The task is to find the strain along [001] under uniaxial stress giving ZrHfCN (P2/m) a volume per atom of 11.99 Å³, to within 0.01 Å³. Runs are done with PBEsol in GPAW 26.7.0. Runs are possible only at -1.5, -1, -0.5 and 0 %.

We start at 0 % and obtain 12.06 Å³. So far the result is too high, and stretching a crystal usually gives it more volume. The search therefore moves to −1 %, giving 11.99 Å³. The target, 11.99 Å³, is met within tolerance. Search complete.